Exercise: which of 10 crystals that contain aluminium has an effective hole mass of 0.634 mₑ, within 0.040 mₑ? The effective hole mass is calculated with mBJ in VASP, one candidate at a time. The structures had been relaxed beforehand with a different method, PBE.

Start from band gap, known for each candidate from earlier calculations.

| candidate | structure | band gap (eV) |
|---|---|---|
| AlGa2As2P | Imm2 | 2.036 |
| SrZrAl2O6 | I-42m | 3.832 |
| Sc2AlGaN4 | R3m | 1.693 |
| Y2ScAlO6 | P4/mmm | 3.358 |
| AlP3O9 | Cc | 7.887 |
| Al4Ga3InAs2P6 | Cm | 2.043 |
| Al2Ga3Sb2As3 | Imm2 | 1.098 |
| AlGaS3 | R3c | 2.399 |
| Al2InBN4 | Pm | 2.877 |
| Al2InAs2P | Imm2 | 1.933 |

Use the trend found earlier for crystals that contain aluminium: a larger band gap mostly means a larger effective hole mass.

We start with AlP3O9: 3.663 mₑ.

This is too high, so a crystal with a smaller band gap comes next: AlGa2As2P, with a band gap of 2.036 eV. It gives 0.266 mₑ.

A straight line through the last two results puts the target at a band gap of about 2.670 eV. Of the crystals left, Al2InBN4 comes nearest (2.877 eV), and it gives 0.824 mₑ.

A linear estimate places the target at about 2.591 eV in band gap. Of the remaining crystals, AlGaS3 (2.399 eV) is nearest. Result: 0.749 mₑ.

Since the value is too high, Al4Ga3InAs2P6 follows, its band gap being smaller at 2.043 eV. It yields 0.331 mₑ.

The results so far and the rule guiding the search place the band gap of the wanted crystal between 2.043 eV and 2.399 eV. No untried candidate lies in this range, so the search ends without a match. The closest result was that of AlGaS3, at 0.749 mₑ.